Finding a crystal with a given formation energy among crystals that contain yttrium

Using SIESTA with PBE, the formation energy was computed candidate by candidate to find which of 11 crystals that contain yttrium comes to -2.443 eV/atom within 0.100 eV/atom.

Listed below is the volume per atom for each candidate, as known from earlier calculations.

<table>
<tr><th>candidate</th><th>structure</th><th>volume per atom (Å³)</th></tr>
<tr><td>LuYAl2O6</td><td>P4/mmm</td><td>10.22</td></tr>
<tr><td>CsYCdSe3</td><td>Cmcm</td><td>32.67</td></tr>
<tr><td>Y5Pt2Bi</td><td>I4/mcm</td><td>26.43</td></tr>
<tr><td>YTiSO2</td><td>P4/mmm</td><td>14.66</td></tr>
<tr><td>YScO3</td><td>Pnma</td><td>12.50</td></tr>
<tr><td>YNbMo2</td><td>P2/m</td><td>19.27</td></tr>
<tr><td>Y2Sc3In2N7</td><td>Imm2</td><td>13.02</td></tr>
<tr><td>YZnNi4</td><td>Cmmm</td><td>14.13</td></tr>
<tr><td>Y4Ti3SnO14</td><td>R-3m</td><td>12.32</td></tr>
<tr><td>Y5Pd2Bi</td><td>I4/mcm</td><td>26.47</td></tr>
<tr><td>YPt</td><td>Pnma</td><td>22.25</td></tr>
</table>

Since, for crystals that contain yttrium, a larger volume per atom has mostly been found together with a higher formation energy, this trend served as a guide for the choice.

The search opens with Y4Ti3SnO14, whose formation energy comes out at -3.186 eV/atom.

Below target. Next is YTiSO2, chosen for its larger volume per atom (14.66 Å³), with the result -2.486 eV/atom.

With -2.486 eV/atom, YTiSO2 meets the target after two runs.